This section looks for an ionisation energy of 7.803 eV, to within 0.100 eV, among 9 films with (010) faces that contain oxygen. The ionisation energy of each candidate is computed separately with PBE+U in SIESTA. Before these calculations, all structures had been relaxed with PBEsol.

Values of the band gap for all candidates were available from earlier calculations and are collected below.

| candidate | crystal structure | film | band gap (eV) |
|---|---|---|---|
| TiO2(010) | Pbca | 9.2 Å | 3.068 |
| ScIn2Cu3O6(010) | C2/m | 14.8 Å | 0.848 |
| Li2FeCoO4(010) | C2/m | 4.2 Å | 0.208 |
| TiGeO4(010) | Cmmm | 9.6 Å | 1.125 |
| ZrTiO4(010) | P2_1/m | 5.8 Å | 4.242 |
| VTlO3(010) | Pbcm | 21.9 Å | 2.849 |
| Ca3MnO4(010) | C2/m | 8.3 Å | 1.206 |
| HfTiO4(010) | P2_12_12 | 7.6 Å | 2.902 |
| V2O5(010) | Pmmn | 17.3 Å | 1.356 |

The choice is guided by earlier results for films with (010) faces that contain oxygen, in which a larger band gap mostly coincides with a higher ionisation energy. The first candidate is Ca3MnO4(010), with an ionisation energy of 2.060 eV. This lies below the target. With its larger band gap of 3.068 eV, TiO2(010) is calculated next and gives 7.796 eV. This crystal meets the target of 7.803 eV within the tolerance, and the search stops.